Target: a transverse speed of sound of 2.2 km/s (within 0.1 km/s) among 13 crystals of three elements. Candidates are calculated one at a time with PET-MAD-S 1.6 using UPET. The mean atomic mass is already known for each candidate:

| candidate | structure | mean atomic mass (u) |
|---|---|---|
| Al3GaF12 | Im-3m | 23.7 |
| Zr2Nb3N5 | R-3m | 53.1 |
| TiTaW6 | Pmmm | 166.5 |
| TaAlRu2 | Heusler | 102.5 |
| B3PN2 | I-4m2 | 15.2 |
| Hf3PtS8 | R-3m | 82.3 |
| In3SbAs2 | I-4m2 | 102.7 |
| In5AsP4 | R3m | 77.3 |
| In4Se3S3 | R32 | 79.2 |
| GaInP2 | P3m1 | 61.6 |
| Mg4SiGe | P4/nmm | 33.0 |
| MgSn2As2 | R-3m | 82.3 |
| BaSrSi4 | C222_1 | 56.2 |

Among crystals of three elements, a higher mean atomic mass has mostly gone with a lower transverse speed of sound in earlier results. The choice of the next candidate relies on this, within crystals of three elements only.

A first calculation for BaSrSi4 yields 2.8 km/s.

The result exceeds the target. Next is In5AsP4, whose mean atomic mass is higher at 77.3 u, and it gives 2.4 km/s.

This is too high, so a crystal with a higher mean atomic mass is next: Hf3PtS8, with 82.3 u. It gives 2.1 km/s.

With this result the crystal meets the target of 2.2 km/s, after three runs in all.